The aim here is to find the biaxial strain in the (001) plane that gives ScH2 (fluorite) a mean nearest-neighbour distance of 2.070 Å within 0.001 Å. All calculations were done with r2SCAN in GPAW. Only 0, +1, +2 and +3 % can be used as settings.

I started at +3 %, which gives 2.088 Å. At this point the result was too high. It is known that stretching a crystal usually moves its atoms apart, so the next run used +1 % and gave 2.070 Å. The value is within the tolerance, so the search was complete after two runs.